This section describes how I searched for the pressure at which the lattice parameter a of AlPt (P2_13) equals 4.9030 Å within 0.0020 Å, with calculations at the PW91 level in Quantum ESPRESSO. Only 0, 1.5, 3 and 6 GPa can be used as settings.

A first run at 6 GPa results in 4.8655 Å. At this point the result was too low. It is known that pressure usually shortens the lattice parameters, so the next run used 3 GPa and gave 4.8892 Å. A linear estimate from the last two points gives about 1.3 GPa, so I chose the nearest available setting, 1.5 GPa. This yields 4.9017 Å. This is within the tolerance of the target, so I stopped the search here.